We wish to know the biaxial strain in the (0001) plane at which the density of La2Zn3Ni4Ge3 (P6/mmm) comes to 7.42 g/cm³, give or take 0.01 g/cm³. Calculations with SevenNet-0, carried out in SevenNet 0.13.0, will settle the question. Only the settings -1.2, 0, +1.2 and +2.4 % can be computed. Intermediate values are not available.

Starting at 0 %, the result is 7.56 g/cm³. As the current value is too high and stretching a crystal usually lowers its density, the search moves to +1.2 %. This gives 7.49 g/cm³. The straight line through the last pair of points crosses the target at about +2.4 %, so the next run is at +2.4 %, the nearest setting. It yields 7.42 g/cm³. That result is close enough to the target of 7.42 g/cm³, and the search ends after three runs.